Calculations with G0W0@PBE, performed in ABINIT 10.8.3, are used to locate the biaxial strain in the (001) plane at which LiHO (P4/nmm) has a minimum direct gap of 7.54 eV, within 0.01 eV. The atomic positions and cell shapes come from a prior relaxation at the PBE+D3(BJ) level. Calculations are available only at the following settings: -1, 0, +1 and +2 %.

A first calculation at 0 % yields 7.49 eV. This is too low, and a single run does not show which way to go, so a second run is made at -1 %. It gives 7.54 eV. The value is acceptably close to 7.54 eV, and no further runs are required.